This search uses PET-OMAD-S in UPET to find the share of Zn replaced by Be at which ZnTe (zinc blende) reaches a longitudinal speed of sound of 4.2 km/s within 0.1 km/s. The calculations can only be run at the following settings: 0, 25, 50, 75 and 100 %.

We begin at 25 % and obtain 4.0 km/s. The value is below the target. With only one point we cannot yet say in which direction to move, so we try 0 % next and get 3.7 km/s.

A linear estimate from the last two runs puts the target at roughly 42 %. The nearest setting available is 50 %, and the run there yields 4.2 km/s. The value is within the tolerance, which completes the search after three runs.

Here are the same runs again as a table, in the order in which they were made.

| share replaced (%) | longitudinal speed of sound (km/s) |
|---|---|
| 25 | 4.0 |
| 0 | 3.7 |
| 50 | 4.2 |